**Finding the share of Si replaced by P that gives Si3Sn (P2/m) its wanted lattice parameter b**

Which share of Si replaced by P gives Si3Sn (P2/m) a lattice parameter b of 3.9999 Å, within 0.0020 Å, is the question here, and calculations with PET-MAD-S 1.6 in UPET 0.3.1 settle it. Runs are available at 0, 4.17, 8.33 and 16.67 % and at no other settings.

At 4.17 %, the first calculation yields 4.0346 Å. The value lies above the target. One run alone does not reveal the direction, so we try 16.67 % next and obtain 4.0002 Å. The value now falls within the tolerance, which ends the search after two runs.